**Finding the biaxial strain in the (11-20) plane at which InCuO2 (P6_3/mmc) reaches the wanted strain normal to the plane**

We want to know at which biaxial strain in the (11-20) plane the strain normal to the plane of InCuO2 (P6_3/mmc) comes to 1.767 %, give or take 0.200 %. The calculations were done with PBEsol in VASP 6.6.1. I should say that runs are possible at -1.6, -0.8, +0.8 and +1.6 % and at nothing in between.

Starting at -0.8 %, the result was 0.855 %. The value so far is too low. Since a crystal that is stretched in a plane usually gets thinner across it, the next setting belongs on the side that corrects this, so I tried -1.6 %, which gives 1.777 %. This result is close enough to 1.767 %, so no further runs are needed. The search took two runs in total.